Finding the strain along [001] under uniaxial stress at which SiGe2Sn3N8 (C2/m) reaches a chosen density

The question here is at which strain along [001] under uniaxial stress the density of SiGe2Sn3N8 (C2/m) reaches 6.60 g/cm³, within 0.01 g/cm³. Calculations with PET-OMat-S in UPET answer it. Since the calculations can only be done at -1, 0, +1 and +2 %, the question really comes down to which of these settings gets closest.

Starting at 0 %, the value is 6.57 g/cm³.

The current result is too low, and stretching a crystal usually lowers its density. Putting those two together, the next setting to try was −1 %. It gave 6.61 g/cm³. This result is within the tolerance, which ends the search.